The question to be answered is which of 11 cadmium-doped crystals has a change in volume per atom of −0.352 %, within 0.070 %. The change in volume per atom is calculated for one candidate at a time with r2SCAN+rVV10 in the unnamed plane-wave code.

Earlier calculations give the distance to the site's neighbours of the candidates, which is tabulated below.

```
candidate	crystal structure	defect	mean distance to neighbours (Å)
Fe	fcc	Cd-doped, cell of 27 atoms	2.6203
GaN	zinc blende	Cd-doped, cell of 32 atoms	2.1688
MoO3	P2_1/m	Cd-doped, cell of 32 atoms	2.1918
AlFeCo2	Heusler	Cd-doped, cell of 32 atoms	2.5277
Cs2YAgF6	Fm-3m	Cd-doped, cell of 40 atoms	2.4512
Al8NiCuMo2	P4/mmm	Cd-doped, cell of 24 atoms	2.8635
Ge2Sb2Te5	P-3m1	Cd-doped, cell of 36 atoms	2.8210
Li7Pb2	Cmmm	Cd-doped, cell of 36 atoms	3.0608
Zn3Hg2Se5	R3m	Cd-doped, cell of 30 atoms	2.6374
Ga2In2Se3S	P3m1	Cd-doped, cell of 32 atoms	2.6477
AlBN2	Pmc2_1	Cd-doped, cell of 32 atoms	2.0967
```

The selection is guided by earlier results for cadmium-doped crystals, in which a larger distance to the site's neighbours mostly accompanies a smaller change in volume per atom. The first candidate chosen is Cd-doped Ga2In2Se3S. Its change in volume per atom is calculated as 0.350 %. The value lies above the target. A candidate with a larger distance to the site's neighbours is therefore needed, and Cd-doped Al8NiCuMo2, with 2.8635 Å, is calculated, giving 1.410 %. Against expectation, Cd-doped Al8NiCuMo2 has taken the search further from the target. Thus the distance to the site's neighbours alone does not decide the outcome, and further candidates must be tried. Since the result exceeds the target, the next candidate should have a larger distance to the site's neighbours. Cd-doped Li7Pb2 is chosen (3.0608 Å), and −0.327 % is obtained. The search is concluded here, as this crystal gives the required value.